Search over share of Sb replaced by As for a wanted volume per atom of SrZn2Sb2 (P-3m1)

What share of Sb replaced by As brings the volume per atom of SrZn2Sb2 (P-3m1) to 21.7 Å³, within 0.2 Å³? This was settled by calculations with PET-OMAD-S, using UPET 0.3.1. The answer has to be looked for among 0, 16.7, 66.7, 83.3 and 100 %, since runs are possible at these settings only.

The search was started at 0 %, where 26.3 Å³ was obtained.

Since the first run already used an extreme setting and its value came out too high, the search could only continue in one direction. The next run was made at 66.7 %, which gave 23.3 Å³.

This moved toward the target but not far enough, and the next run was made further on, at 100 %. It gave 21.8 Å³.

With this result the target of 21.7 Å³ is reached within the tolerance, and the search was ended after three runs.